Among 9 crystals of four elements, we look for one with a Fermi velocity of 3.9 ×10⁵ m/s within 0.2 ×10⁵ m/s. PBE calculations in CP2K handle one candidate after the other. The calculations start from structures already relaxed with PBEsol. The table below lists the mean atomic mass of each candidate, which is already known.

```
candidate,structure,mean atomic mass (u)
ZrHfCN,P4/mmm,73.9
NiPtSiGe,P4mm,88.6
KTiSeO,Pmm2,45.5
TaIrRuGe,P4mm,136.7
CoPdSO,R3m,53.4
CuGeTeS,R3m,74.0
TiWPC,R3m,68.7
InNiAuSn,P3m1,122.3
TiAlCoIr,P4mm,81.5
```

The search draws on a trend from earlier results: crystals of four elements with a higher mean atomic mass mostly have a higher Fermi velocity.

First, we calculate CuGeTeS and obtain 7.0 ×10⁵ m/s. To bring the value down, the next candidate is KTiSeO, with a lower mean atomic mass of 45.5 u. It gives 1.9 ×10⁵ m/s. A straight line through the last two results puts the target at a mean atomic mass of about 56.7 u. Among the remaining candidates, CoPdSO comes nearest (53.4 u), and it gives 2.8 ×10⁵ m/s. A linear estimate from the last two results places the target near a mean atomic mass of 63.1 u. The closest remaining candidate is TiWPC, at 68.7 u, which yields 3.9 ×10⁵ m/s. With this result inside the tolerance, the search is complete.